Here it is shown how one of 9 crystals of three elements can be found with a formation energy within 0.10 eV/atom of -0.96 eV/atom. Each calculation is made with PBE in Quantum ESPRESSO 7.5 and covers a single candidate. For each candidate, the mean nearest-neighbour distance has been calculated before. The values are as follows.

```
candidate,structure,mean nearest-neighbour distance (Å)
ZrTiO4,Pmn2_1,1.900
ZrRuN2,P-3m1,2.214
Mg3PbF8,Cmmm,2.163
Ti2CrN3,I4/mmm,2.049
Li3AuI4,I4/mmm,2.934
Al3As2P,I-4m2,2.439
CoNi3Si8,P4/mmm,2.328
SrPt3O4,Pm-3n,2.153
Mg4CBr4,I4/mmm,2.591
```

For crystals of three elements, the mean nearest-neighbour distance and the formation energy have mostly risen together in earlier results: a larger mean nearest-neighbour distance went with a higher formation energy. The next candidate is chosen on this basis.

1. The first candidate is Ti2CrN3, for which a formation energy of -1.31 eV/atom is obtained.
2. The value is too low. The next candidate is therefore SrPt3O4, whose mean nearest-neighbour distance of 2.153 Å is larger, and -1.03 eV/atom is found for it.

With this crystal the target is reached, so no further candidates need to be calculated.